We have 11 crystals of space group P4/mmm that contain copper, and we want the one whose mean nearest-neighbour distance comes to 2.49 Å, give or take 0.02 Å. Each candidate gets its own CHGNet 0.3.0 calculation in the chgnet package. The mean atomic mass is known for each crystal on the list:

| candidate | mean atomic mass (u) |
|---|---|
| MgZnCu6 | 58.9 |
| LaHf2CuO6 | 65.5 |
| LaCuMo2O6 | 49.0 |
| CuAu | 130.3 |
| CuSnPF | 58.1 |
| CdCuO2 | 52.0 |
| SrCuO2 | 45.8 |
| Ga2Cu | 67.7 |
| Ba2Ca2Cu3HgO8 | 54.6 |
| LaTi2CuO6 | 39.4 |
| ZnNiCu2 | 62.8 |

To choose the next candidate, we lean on earlier results for crystals of space group P4/mmm that contain copper, which show that those with a higher mean atomic mass mostly have a larger mean nearest-neighbour distance.

First up is SrCuO2, with a mean nearest-neighbour distance of 2.14 Å.

As the result falls short of the target, LaHf2CuO6, with a higher mean atomic mass of 65.5 u, is calculated next and gives 2.20 Å.

This is below the target. The next crystal is Ga2Cu, whose mean atomic mass of 67.7 u is higher. It gives 2.55 Å.

One thing to write down before we move on: this search finished without a hit. The rule we searched by and the numbers so far both point to a mean atomic mass between 65.5 u and 67.7 u, yet none of the candidates left untried has one in that range. Of everything we ran, Ga2Cu came closest, at 2.55 Å.